At which biaxial strain in the (001) plane does the strain normal to the plane of Ba2HfTiO6 (Pmm2) come to -1.4 %, within 0.2 %? Runs with PBEsol in VASP 6.6.1 were made to find out. Only the settings -2.4, -1.2, +1.2 and +2.4 % were available for the runs.

At +1.2 %, the first run gave -0.8 %.

The result up to this point was too high, and a crystal that is stretched in a plane usually gets thinner across it. The search therefore went on with +2.4 %, which gave -1.5 %.

With this the target was reached within the tolerance. The search took two runs in total.